Question: which of 10 films with (100) faces reaches an ionisation energy of 5.38 eV, to within 0.10 eV? Candidates are run one after another with PBE+D3(BJ) in SIESTA. These calculations start from structures that were relaxed with PBE beforehand. Earlier calculations give the band gap of each candidate, listed below.

| candidate | crystal structure | film | band gap (eV) |
|---|---|---|---|
| SiGeO4(100) | P2_1 | 8.8 Å | 4.1 |
| CdSO4(100) | Pmn2_1 | 9.9 Å | 2.7 |
| GeO2(100) | rutile | 4.5 Å | 2.4 |
| Al2Ga3Sb5(100) | I-4m2 | 8.8 Å | 0.7 |
| ZnCd2Se3(100) | I-4m2 | 4.3 Å | 2.2 |
| ZnCd2Te3(100) | I-4m2 | 9.1 Å | 1.6 |
| GaIn2As2N(100) | I-4m2 | 4.0 Å | 0.3 |
| InAlN2(100) | Pna2_1 | 8.6 Å | 1.0 |
| Ga2TeS2(100) | I4_1md | 7.2 Å | 2.0 |
| B2Te5(100) | I4/m | 12.0 Å | 0.5 |

Since earlier results for films with (100) faces show a larger band gap mostly going with a higher ionisation energy, the search follows that pattern when choosing candidates. Starting with SiGeO4(100), we get 8.26 eV. Too high. We move to a smaller band gap and try Ga2TeS2(100) (2.0 eV), which gives 5.15 eV. From the last two results, a straight line suggests a band gap of roughly 2.2 eV. We try ZnCd2Se3(100) (2.2 eV), the nearest remaining, and get 5.77 eV. This search comes up empty. The results from three runs and the selection rule put the wanted band gap between 2.0 eV and 2.2 eV, and no remaining candidate has a value in that span. For reference, the closest was Ga2TeS2(100) at 5.15 eV.